Screening crystals of space group Pm-3m that contain selenium for a chosen shear modulus

Which of these 14 crystals of space group Pm-3m that contain selenium has a shear modulus of 25.95 GPa? We accept anything within 0.80 GPa and check candidates one by one with PET-OMAD-S calculations in UPET.

Each candidate's volume per atom is already known from earlier calculations, and the table collects them:

| candidate | volume per atom (Å³) |
|---|---|
| Sc3PbSe4 | 22.02 |
| Ba3PbSe4 | 33.70 |
| K8SeS3 | 33.81 |
| Ca4Se3O | 22.84 |
| ScPb3Se4 | 26.42 |
| Mg3PbSe4 | 22.82 |
| CdPb3Se4 | 27.01 |
| Ca3PbSe4 | 26.22 |
| MgPb3Se4 | 26.81 |
| Cd3PbSe4 | 23.83 |
| Sr3PbSe4 | 29.46 |
| La3YSe4 | 26.27 |
| Pb4Te3Se | 32.32 |
| Ca4SeO3 | 17.08 |

Among crystals of space group Pm-3m that contain selenium, earlier results show that a larger volume per atom mostly comes with a lower shear modulus. This guides which candidate we try next. First up is CdPb3Se4, with a shear modulus of 23.59 GPa. With the value below the target, Ca3PbSe4 is tried next for its smaller volume per atom of 26.22 Å³. The result is 29.11 GPa. Too high. MgPb3Se4, whose volume per atom is 26.81 Å³, is larger in volume per atom and gives 25.55 GPa. This result is close enough to 25.95 GPa, which makes it the crystal we were after.